## Finding the right strain along [11-20] under uniaxial stress for a target mean nearest-neighbour distance of SiGe (R-3m)

The question here: at what strain along [11-20] under uniaxial stress does the mean nearest-neighbour distance of SiGe (R-3m) reach 2.3902 Å, within 0.0010 Å? We answer it with PET-OMat-S calculations in UPET. In this set of calculations, runs are possible at -2, -1, 0, +1 and +2 % and nowhere in between.

Starting at 0 %, we obtain 2.3932 Å. The current value is too high. From physics, stretching a crystal usually moves its atoms apart, so the search moves on to -1 %. The result is 2.3883 Å. Neither -1 % nor 0 % gives a result within the tolerance, although the target of 2.3902 Å lies between them. Of the two, -1 % comes closest with 2.3883 Å. Drawing a straight line between the two results, we would reach the target at about -0.6 %.